The question is which of 13 crystals of space group P-6m2 that contain selenium comes within 0.02 mₑ of an effective hole mass of 0.44 mₑ. Calculations with PBEsol in VASP check one candidate at a time.

The table lists the band gap of every candidate, taken from earlier calculations.

| candidate | band gap (eV) |
|---|---|
| Pb3TeSe2 | 0.717 |
| Mg3ZnSe4 | 0.711 |
| LiScSe2 | 0.634 |
| Ca3SeS2 | 1.750 |
| Mg3Te2Se | 0.448 |
| Ba3Te2Se | 1.660 |
| Pb6SeS5 | 1.175 |
| MgPbSeS | 0.670 |
| Ca3Te2Se | 1.470 |
| Y2Se2S | 0.774 |
| Ba3SeS2 | 2.013 |
| Mg3SeS2 | 1.939 |
| Mg2ScSe3F | 1.500 |

Earlier results for crystals of space group P-6m2 that contain selenium show a trend: the band gaps and effective hole masses mostly rise together. This trend steers the choice of the next candidate. The candidate Pb6SeS5 goes first and gives 0.26 mₑ. The result falls short of the target. We move to a larger band gap and pick Ca3Te2Se (1.470 eV), which gives 0.43 mₑ. The value falls within the tolerance, which makes this the crystal the search looks for.